At what pressure does In4NiCu7 (P-3m1) reach a change in volume per atom of −8.60 %, within 0.40 %? I addressed this with a series of PET-OMat-S calculations in UPET. Calculations can be carried out only at the following settings: 4, 8, 12 and 16 GPa.

The first run, at 8 GPa, gave −6.18 %.

The result is too high, but one point cannot show the direction of change, so I added a run at 16 GPa. This gave −10.61 %.

From a linear estimate through the last two points, the target should lie at roughly 12.4 GPa. I chose 12 GPa as the nearest available setting, which gave −8.55 %.

The result agrees with the target within the tolerance, and the search was complete after three runs.